The target is a density of 4.7 g/cm³ for CaF2 (fluorite), with a tolerance of 0.2 g/cm³. The share of Ca replaced by Cd is varied, and each setting is calculated with PBEsol in VASP 6.6.1. Only the values 0, 25, 50, 75 and 100 % can be sampled in the calculations.

The first run, at 0 %, gives 3.2 g/cm³. Run one used the outermost setting, and the value came out too low. The remaining settings are all on one side. The search moved to 25 %. This run gave 4.0 g/cm³. A straight line through the last two runs reaches the target at about 47 %. The nearest available setting is 50 %, which gives 4.8 g/cm³. This meets the target of 4.7 g/cm³ within the tolerance. The search ends.